Matching a set electron affinity among films that contain beryllium

Goal: find which of 9 films that contain beryllium has an electron affinity of 1.32 eV, within 0.10 eV. The electron affinity is calculated for one candidate at a time with r2SCAN in VASP 6.6.1. Band gap of each candidate, from earlier calculations:

| candidate | crystal structure | film | band gap (eV) |
|---|---|---|---|
| BeAg2SnSe4(100) | I-4 | 8.8 Å | 1.172 |
| BeO(100) | P4_2/mnm | 11.5 Å | 6.494 |
| BeCdSn2P4(100) | I-4 | 5.7 Å | 1.157 |
| MgBe2As2(11-20) | P-3m1 | 7.5 Å | 1.525 |
| ZnBeCdSe3(11-20) | P3m1 | 7.9 Å | 2.437 |
| BeCdHgSe3(11-20) | P3m1 | 4.1 Å | 2.356 |
| MgBeSe2(11-20) | P3m1 | 11.6 Å | 3.617 |
| NaBeAs(11-20) | P6_3/mmc | 3.8 Å | 2.085 |
| BeSnAs2(110) | I-42d | 11.9 Å | 0.590 |

For films that contain beryllium, earlier calculations found a smaller electron affinity mostly where the band gap is larger. The next candidate is picked on that basis. The search begins with BeCdSn2P4(100), whose electron affinity is 3.63 eV. Since the value is too high, MgBeSe2(11-20) is tried next for its larger band gap of 3.617 eV. It gives 2.44 eV. The last two results give a linear estimate of about 5.932 eV for the band gap. Among the remaining crystals BeO(100) is closest, at 6.494 eV. It gives 0.68 eV. Target 1.32 eV not reached. The rule behind the search and the results to date point to a band gap between 3.617 eV and 6.494 eV. No untried candidate lies there. The closest result came from BeO(100), with 0.68 eV.